We look for the biaxial strain in the (100) plane at which the maximum zone-centre phonon frequency without LO shift of Si5Ge3 (Amm2) reaches 478.6 cm⁻¹ within 2.0 cm⁻¹, and answer this with PBEsol calculations in the unnamed plane-wave code. Calculations are possible at -2, -1, 0, +1 and +2 % and at no intermediate or further settings.

The first run, at +2 %, gives 466.0 cm⁻¹. A first result below the target at the outermost setting leaves only one direction open. The search therefore turns to 0 % and finds 483.9 cm⁻¹. Drawing a straight line through the last two results, we expect the target at about +0.6 %. The nearest setting, +1 %, yields 471.5 cm⁻¹. The search ends without a match. Between 0 % and +1 % the results pass 478.6 cm⁻¹, but neither is close enough. The best of them is 0 %, which gives 483.9 cm⁻¹. Interpolating linearly between the two results gives roughly +0.4 % for the target.